We next determine the pressure that gives SiGeO4 (P-6m2) a mean nearest-neighbour distance of 1.6193 Å, within 0.0010 Å, through a series of r2SCAN calculations in VASP. Runs are available at 0, 2, 4 and 8 GPa and at no other settings.

Beginning at 2 GPa, we find 1.6239 Å. The value so far is too high. Since pressure usually brings the atoms closer together, the next run moved to 4 GPa, which gave 1.6168 Å. The search ends without a match. Settings 2 GPa and 4 GPa are neighbours, and their results bracket the target of 1.6193 Å without either falling within the tolerance. The closest is 4 GPa, with 1.6168 Å. Interpolating linearly between them puts the target at roughly 3.3 GPa.